Which of the sheets that contain silicon meets the electron affinity requirement

Among 10 sheets that contain silicon, we look for one whose electron affinity equals 5.08 eV within 0.08 eV. VASP 6.6.1 calculates the electron affinity at the HSE06 level for one candidate at a time. A prior PBE relaxation fixes the structures used here.

We already know the band gap of each candidate from earlier calculations, listed here.

```
candidate  band gap (eV)
SiS2                4.61
SiSn2S6             2.14
SiP                 2.65
CrSiTeS2            1.68
SiAs                2.39
Si2GeP3             2.52
SiC                 3.33
SiSe2               3.70
SiSeS               4.04
GeSiC2              3.10
```

The choice draws on earlier results for sheets that contain silicon: where the band gap is larger, the electron affinity is mostly smaller. The search begins with Si2GeP3. Its electron affinity comes out at 3.71 eV. The result falls short of the target. We move to a smaller band gap and take SiSn2S6 (2.14 eV), which yields 5.11 eV. The result lies within the tolerance, so this is the crystal we look for, found after two runs.